**Setting the uniaxial stress of MnFe2Ni5Pt4 (Pmm2) by strain along [100] under uniaxial stress**

We need the strain along [100] under uniaxial stress that brings the uniaxial stress of MnFe2Ni5Pt4 (Pmm2) to 4.144 GPa, within 0.400 GPa. Runs are made with PET-OMat-S in UPET. The calculations cover -3, -1.5, +1.5 and +3 %. No other settings are available.

The first run is at −1.5 %. It gives −2.412 GPa. It is known that more stretching needs more tensile stress. The value is too low, so +1.5 % is the next setting. It gives 2.128 GPa. By a straight line through the last two results, the target lies at about +2.8 %. Closest setting: +3 %. It gives 4.184 GPa. That meets the target of 4.144 GPa within the tolerance. No further runs are needed.